The goal is to find, among 11 crystals of space group P2/m, a crystal with a longitudinal speed of sound of 6.2 km/s. A deviation of 0.1 km/s is accepted. The longitudinal speed of sound of each candidate is computed separately with PBEsol in VASP.

The volume per atom of each candidate is known from earlier calculations. The values are listed below.

| candidate | volume per atom (Å³) |
|---|---|
| Sc2AlGa3N6 | 9.90 |
| Mg4ZrSnO8 | 11.28 |
| ScAg2SbS4 | 19.42 |
| Hf2GeSnO8 | 11.61 |
| AlGaCu2O4 | 10.44 |
| SiGeSn2O8 | 10.37 |
| ScAg2AsS4 | 18.35 |
| ScAg2BiS4 | 19.97 |
| ScAlCu2O4 | 11.26 |
| Al2CuPt | 13.93 |
| ZrHf3O8 | 12.44 |

Earlier results indicate a rule for crystals of space group P2/m. Those with a larger volume per atom mostly show a lower longitudinal speed of sound. The search relies on this rule.

The search begins with ScAlCu2O4, which gives a longitudinal speed of sound of 7.1 km/s. The result exceeds the target. So we choose Al2CuPt, whose volume per atom is larger at 13.93 Å³. Its result is 5.1 km/s. From a linear estimate through the last two points, the target lies at a volume per atom of about 12.46 Å³. ZrHf3O8, at 12.44 Å³, comes closest and returns 6.6 km/s. After three runs, the screening stops without a suitable crystal. The wanted volume per atom should lie between 12.44 Å³ and 13.93 Å³, given the results and the rule that guided the search. No candidate left to try falls inside this window. The nearest value came from ZrHf3O8, with 6.6 km/s.